My aim in this section is to find the biaxial strain in the (001) plane at which HfN (rock salt) attains a maximum zone-centre phonon frequency without LO shift of 508 cm⁻¹, to within 4 cm⁻¹. The calculations were done with PBE, using VASP 6.6.1. Calculations are available only at the following settings: -2.4, -1.6, -0.8 and 0 %.

The run at 0 %, with which I began, gives 487 cm⁻¹. I began at one end of the range of settings, and the result there was too low. All remaining candidates lie on the opposite side, so the second run uses -1.6 %. It gives 534 cm⁻¹. Drawing a straight line through the two most recent points, I expect the target at about -0.71 %. The nearest setting I can use is -0.8 %, giving 510 cm⁻¹. This meets the target of 508 cm⁻¹ within the tolerance, which concludes the search.